### Determination of the pressure that sets the Fermi velocity of AlRu (CsCl type)

The aim is to find the pressure at which AlRu (CsCl type) has a Fermi velocity of 5.696 ×10⁵ m/s, within 0.020 ×10⁵ m/s. The Fermi velocity is calculated with PBEsol in VASP 6.6.1. The settings at which a run can be performed are 0, 3, 6 and 12 GPa, and no intermediate values are available.

The first run, at 12 GPa, gives 6.033 ×10⁵ m/s. Because the starting setting lies at the edge of the range and its result is too high, the remaining settings all lie on one side. Of these, 3 GPa is run next and yields 5.786 ×10⁵ m/s. By a linear estimate through the last two points, the target lies at about -0.3 GPa. The next run uses 0 GPa and yields 5.696 ×10⁵ m/s. This is within the tolerance of the target, and the search stops after three runs.